A mean nearest-neighbour distance of 2.771 Å, within 0.010 Å, is the target for a search among 10 crystals of space group P-4m2 that contain antimony. The calculations use PBEsol in VASP, one candidate after another.

The table lists the known mean atomic mass of every candidate.

| candidate | mean atomic mass (u) |
|---|---|
| GaSbP2 | 63.4 |
| Zn2GaNiSb2 | 83.8 |
| ErYNi2Sb2 | 102.8 |
| Zr2AlSb3 | 95.8 |
| GaIn5Sb6 | 114.5 |
| Ti2CoIrSb2 | 98.4 |
| YScPt2Sb2 | 127.9 |
| AlSbP2 | 52.7 |
| BSbP2 | 48.6 |
| In3AuSb2Te2 | 130.0 |

Earlier results for crystals of space group P-4m2 that contain antimony show that those with a higher mean atomic mass mostly have a larger mean nearest-neighbour distance. This guides the choice among the candidates.

Starting with Ti2CoIrSb2, the result is 2.555 Å. The value is too low. With a higher mean atomic mass of 127.9 u, YScPt2Sb2 is next and gives 2.767 Å. The result lies within the tolerance, so this crystal is the one sought. The search took two runs.